# Locating the strain along [100] under uniaxial stress at which Sc2AlInN4 (C2/m) reaches a target minimum direct gap

This section describes a search: at which strain along [100] under uniaxial stress does the minimum direct gap of Sc2AlInN4 (C2/m) come to 1.76 eV, within 0.01 eV? The calculations were done with PBE, using Quantum ESPRESSO 7.5. The choice is limited to 0, +0.8, +1.6 and +2.4 %. Runs at other settings are not possible.

The search begins at 0 %, with a result of 1.85 eV. Because the first run already sat at the end of the range and came out too high, every remaining setting lies on one side of it. We therefore continued with +1.6 % and obtained 1.76 eV. With 1.76 eV at +1.6 %, the target is met after two runs.